### Ga2InAu2 (P6_3/mmc): finding the strain along [0001] under uniaxial stress that gives the wanted volume per atom

Here we look for a strain along [0001] under uniaxial stress that brings the volume per atom of Ga2InAu2 (P6_3/mmc) to 20.37 Å³. The tolerance is 0.01 Å³. The runs use r2SCAN in VASP. Keep the available settings in mind. They are 0, +1, +2 and +3 %, and nothing in between.

We start at 0 %. The result is 20.16 Å³.

The last value was too low. Since stretching a crystal usually gives it more volume, the right move is toward +2 %. The result there is 20.29 Å³.

From the last two runs, a linear estimate puts the target at about +3.2 %. We take +3 %, the closest available. It gives 20.38 Å³.

Good, that is within the tolerance. No more runs are needed.